Here we search for the biaxial strain in the (110) plane that gives Li2O (antifluorite) a minimum optical phonon frequency of 383.4 cm⁻¹, within 3.0 cm⁻¹. Each run is a calculation with PBEsol in Quantum ESPRESSO 7.5. One practical point before we go on: calculations can be done only at 0, +0.8, +1.6 and +2.4 %.

The calculation at 0 % comes first and gives 445.2 cm⁻¹. Here is what we know so far: the first run used the end of the range, and its value is too high. The remaining settings all lie on one side of it. Trying +0.8 % next, we get 424.6 cm⁻¹. With a straight line through the two latest results, we expect the target near +2.40 %. The nearest setting we have is +2.4 %, and there we get 383.1 cm⁻¹. Good, that lies within the tolerance of the target value. The search ends here.